To find the biaxial strain in the (0001) plane that gives Zn2SeS (P3m1) a band gap of 1.227 eV (within 0.009 eV), I ran VASP with PBEsol at several settings. Keep in mind that the settings are limited to 0, +1.5, +3 and +4.5 %.

The first run, at 0 %, gave 1.399 eV.

The first run used a setting at one end of the range, and its value was too high. So only settings on one side are left. Next I tried +1.5 %. It gives 1.385 eV.

That went the right way, but not far enough. Next was +3 %, further on. It gave 1.355 eV.

Still short of the target, though the direction was right. I tried +4.5 % next. The result was 1.228 eV.

This lies within the tolerance of the target. The search took four runs.